Search over strain along [0001] under uniaxial stress for a target uniaxial stress in Co2Pd (CdI2 type)

Calculations with PBE in VASP 6.6.1 were run to find the strain along [0001] under uniaxial stress that brings the uniaxial stress of Co2Pd (CdI2 type) to 2.09 GPa, within 0.40 GPa. Only the following settings are available for the runs: -1.5, -0.75, +0.75 and +1.5 %.

A first run at -1.5 % results in -4.53 GPa. Because more stretching needs more tensile stress, a value that is too low calls for a move toward +0.75 %. The run there gives 2.15 GPa. Since the result falls within the tolerance of the target, the search ends.